WMoO6 (single layer): mean nearest-neighbour distance controlled by biaxial strain in its plane

Question: at which biaxial strain in its plane does the mean nearest-neighbour distance of WMoO6 (single layer) reach 1.803 Å, within 0.001 Å? Calculations with PET-OMat-S in UPET answer it. Runs are possible only at the following settings: -1.5, -0.75, 0, +0.75 and +1.5 %.

The first run, at +1.5 %, gives 1.808 Å. So far the value is too high, and stretching a crystal usually moves its atoms apart. Hence the next run uses +0.75 %. Result: 1.805 Å. By a straight line through the last two points, the target lies at about +0.25 %. 0 % is nearest and gives 1.803 Å. At 0 % the value is 1.803 Å, which meets the target of 1.803 Å. The search took three runs.